# Screening of crystals of space group F-43m that contain oxygen for a target lattice parameter a

Among 9 crystals of space group F-43m that contain oxygen, a crystal with a lattice parameter a of 8.49 Å, within 0.02 Å, is sought. Candidates are calculated one after the other with PET-OMAD-S in UPET. Each candidate is listed below with its mean atomic mass, which was known beforehand.

| candidate | mean atomic mass (u) |
|---|---|
| KLaTiSnO6 | 44.06 |
| KLaZrNbO6 | 45.81 |
| KLaTiNbO6 | 41.48 |
| KNaNbSbO6 | 37.27 |
| MgZnAl4O8 | 23.26 |
| ZnCuRh4O8 | 47.75 |
| KLaHfNbO6 | 54.54 |
| ZnWO4 | 52.20 |
| BaSrZrHfO6 | 59.07 |

Earlier results for crystals of space group F-43m that contain oxygen show that those with a higher mean atomic mass mostly have a larger lattice parameter a. This trend is used to guide the choice of candidates.

A first calculation was made for ZnWO4, giving 8.52 Å.

The last result lies above the target, which points to a crystal with a lower mean atomic mass. ZnCuRh4O8, at 47.75 u, produces 8.48 Å.

The target of 8.49 Å is met by this crystal, so the search is ended here.